**Setting the net spin moment per atom of Co11Rh (Pmm2) through the pressure**

The question is at which pressure the net spin moment per atom of Co11Rh (Pmm2) reaches 1.355 μB, within 0.007 μB. I answer it with LDA calculations in FLEUR. The geometries are those relaxed with PBEsol, a separate step with another method. The available runs cover 0, 5, 10, 15 and 20 GPa, with nothing in between.

The first result, at 0 GPa, is 1.429 μB. The first run was made at an extreme of the available settings, and the value obtained was too high. Only the settings on one side therefore remain, and 5 GPa is taken next. It gives 1.400 μB.

A straight line through the last two runs reaches the target at about 12.8 GPa. The nearest setting available is 15 GPa, and it gives 1.335 μB. Drawing a straight line through the last two results, I expect the target near 11.9 GPa. I run the nearest available setting, 10 GPa, and get 1.369 μB. Although 1.355 μB falls between the results for the neighbouring settings 10 GPa and 15 GPa, neither of them comes within the tolerance, so the search ends without a match. Of the two, 10 GPa comes closest with 1.369 μB, and interpolating linearly between them puts the target near 12.1 GPa.